Target: volume per atom of 11.524 Å³ for CrSi2 (P6_222), within 0.007 Å³. Setting to vary: strain along [0001] under uniaxial stress. Calculations with r2SCAN in VASP. Settings are limited to -1, -0.5, 0, +0.5 and +1 %. Other values cannot be run.

First calculation at -0.5 % gives 11.555 Å³. The result is too high. From physics, stretching a crystal usually gives it more volume. So the search goes to -1 %. It gives 11.522 Å³. This is within the tolerance of the target. The search ends.